Using vdW-DF-C09 in SIESTA, we will calculate the net spin moment per atom of 9 crystals of two elements one by one until we find one at 1.65 μB, allowing a deviation of 0.04 μB. These calculations start from structures that had already been relaxed with PBE. The table below collects the density of states near the Fermi level for all candidates, known from earlier calculations.

```
candidate,structure,DOS within 0.2 eV of the Fermi level (states/eV per atom)
FeNi5,P-3m1,1.4
FeNi,C2/m,0.9
Ni5Pd3,I4/mmm,1.7
FePt,P4/mmm,0.7
CoRh,R-3m,1.6
FeMo2,Fmmm,0.7
Co2Ru,CdI2 type,1.5
CoPt,R-3m,1.1
NiPt,R-3m,1.6
```

Earlier results for crystals of two elements show that those with a higher density of states near the Fermi level mostly have a smaller net spin moment per atom. We can use this to guide the choice. The first candidate is Co2Ru, and its net spin moment per atom comes out as 0.91 μB. This is too low, so a crystal with a lower density of states near the Fermi level is taken next: FePt, with 0.7 states/eV per atom. It gives 1.64 μB. Here we have found the crystal we wanted, after two runs.